At what biaxial strain in the (0001) plane does the maximum zone-centre phonon frequency without LO shift of ZnAl3GaCdO8 (R3m) come to 808.0 cm⁻¹, within 2.0 cm⁻¹? To answer this, we carried out PBEsol calculations with the unnamed code. The setting can take only the values -1.5, -0.75, 0, +0.75 and +1.5 %, and no other values were available for the calculations.

The first run, at +1.5 %, gives 770.9 cm⁻¹.

Because the first run was made at an extreme setting and its value came out too low, the search can move in one direction only. With 0 %, the result is 789.3 cm⁻¹.

The linear estimate based on the last two runs is about -1.52 %. At -1.5 %, the nearest setting available, the result is 807.0 cm⁻¹.

The result falls within the tolerance, which completes the search after three runs.